To find the biaxial strain in the (001) plane that brings the density of Si3Sn (P-4m2) to 3.591 g/cm³ (within 0.007 g/cm³), I ran a series of r2SCAN calculations in VASP. Keep in mind that I can only compute at -0.75, 0, +0.75 and +1.5 %.

I started at 0 % and got 3.603 g/cm³. The current value is too high. I went to +0.75 % because stretching a crystal usually lowers its density, and that run returned 3.570 g/cm³. I ended up bracketing 3.591 g/cm³ between 0 % and +0.75 %. These are adjacent settings and neither gets within the tolerance. Of the two, 0 % comes closest at 3.603 g/cm³, and linear interpolation puts the target at about +0.27 %.